**Search for a target density among crystals of space group Fm-3m**

Among 15 crystals of space group Fm-3m, one with a density of 3.17 g/cm³ within 0.30 g/cm³ is sought. Candidates are calculated one after another using PBE in GPAW.

The table below lists the candidates together with their known mean atomic mass.

<table>
<tr><th>candidate</th><th>mean atomic mass (u)</th></tr>
<tr><td>Cs2CuAsCl6</td><td>62</td></tr>
<tr><td>Cs2NaGaF6</td><td>47</td></tr>
<tr><td>Cs2GePbCl6</td><td>76</td></tr>
<tr><td>TaNb3</td><td>115</td></tr>
<tr><td>Cs2TaBiS6</td><td>85</td></tr>
<tr><td>Ba2ZnWO6</td><td>62</td></tr>
<tr><td>Sr2RuSnO6</td><td>49</td></tr>
<tr><td>CoPb2TeO6</td><td>70</td></tr>
<tr><td>TiTa3</td><td>148</td></tr>
<tr><td>Ba2YNbO6</td><td>55</td></tr>
<tr><td>Al7Ga</td><td>32</td></tr>
<tr><td>Sr2MgWO6</td><td>48</td></tr>
<tr><td>KLaHf2O6</td><td>63</td></tr>
<tr><td>Ti3Ta</td><td>81</td></tr>
<tr><td>LiMg3</td><td>20</td></tr>
</table>

For crystals of space group Fm-3m, previous results show a higher density in most cases where the mean atomic mass is higher. This relation directs the search.

The search begins with Ba2YNbO6, whose density comes out as 5.97 g/cm³. A result above the target calls for a crystal with a lower mean atomic mass. The next candidate, Al7Ga (32 u), gives 3.21 g/cm³. The result matches the target of 3.17 g/cm³ within the tolerance, so this is the crystal that was looked for.